Searching among crystals of space group I4/mmm for a chosen c-axis Drude plasma energy

We want to find, among 10 crystals of space group I4/mmm, one whose c-axis Drude plasma energy is 8.45 eV to within 0.20 eV. Each candidate is calculated in turn with r2SCAN in the unnamed code. The following table gives the Fermi velocity of the candidates, as found in earlier calculations.

| candidate | mean Fermi velocity (×10⁵ m/s) |
|---|---|
| LiTi2 | 3.280 |
| CuAg3 | 13.027 |
| HfAl3 | 6.958 |
| Zr3Sn | 3.519 |
| TiAl2Mo | 4.921 |
| VNi3 | 2.914 |
| Zr2Ag | 4.369 |
| AuPt3 | 3.229 |
| V2W | 4.257 |
| Cu3Sn | 10.340 |

In earlier results for crystals of space group I4/mmm, the Fermi velocity and the c-axis Drude plasma energy mostly rise together, those with a higher Fermi velocity having a higher c-axis Drude plasma energy. We follow this trend in choosing.

We begin with AuPt3, which gives 5.66 eV. This is too low, so we turn to a crystal with a higher Fermi velocity: Cu3Sn, with 10.340 ×10⁵ m/s. It gives 7.55 eV. Since the result is too low, we move to CuAg3, whose Fermi velocity of 13.027 ×10⁵ m/s is higher. Its result is 9.10 eV. A search of this kind can end without a result, and this one did. The rule that steered the search, together with the values already obtained, places the wanted Fermi velocity between 10.340 ×10⁵ m/s and 13.027 ×10⁵ m/s. None of the remaining candidates lies in that interval, and the closest result, 9.10 eV, belonged to CuAg3.